**Picking one of the crystals of space group P2/m by its formation energy**

We have 10 crystals of space group P2/m. We want one with a formation energy of -0.51 eV/atom, give or take 0.10 eV/atom. Each candidate is calculated separately with MACE-MPA-0 in MACE.

For each candidate, the mean nearest-neighbour distance has been calculated before. These values are collected below.

| candidate | mean nearest-neighbour distance (Å) |
|---|---|
| AlGaCu2O4 | 1.897 |
| FeCoNi | 2.481 |
| SrZrNbPbO6 | 2.191 |
| ZnNi2PdSb4 | 2.640 |
| SrCaLi8B4O12 | 1.657 |
| Co4PdPt2Rh | 2.639 |
| Fe2CoNi | 2.506 |
| ZnGaS2Cl | 2.404 |
| TiTa2NbN4 | 2.165 |
| CoCuPt2 | 2.659 |

Earlier results for crystals of space group P2/m show a trend. Those with a larger mean nearest-neighbour distance mostly have a higher formation energy. We use this to guide our choice.

We start with TiTa2NbN4. The calculation gives -1.17 eV/atom.

The value lies below the target. The next candidate should have a larger mean nearest-neighbour distance. ZnGaS2Cl has 2.404 Å, and it gives -0.57 eV/atom.

That is a match. The crystal meets the target of -0.51 eV/atom, and the search ends after two runs.